The phonon-limited electron mobility at 300 K in the strained plane of Al2Os (I4/mmm) depends on the biaxial strain in the (110) plane. The setting at which it reaches 120.89 cm²/(V s), within 1.00 cm²/(V s), is located here by calculations with PBEsol in Quantum ESPRESSO 7.5. For the mobility, the bands were fitted to HSE06 in VASP, and the electron–phonon couplings come from a GGA in Quantum ESPRESSO. The available settings are restricted to -1, -0.5, 0, +0.5 and +1 %, and no intermediate values can be computed.

A first calculation at 0 % yields 111.24 cm²/(V s). As the result is too low and its dependence on the setting is not yet known, a second run is carried out at -0.5 %. The value obtained is 115.27 cm²/(V s). On a linear estimate from the preceding two runs, the target should be met near -1.20 %. The next run is at -1 %, the nearest setting available, and gives 120.73 cm²/(V s). This value lies within the tolerance, so no further runs are needed.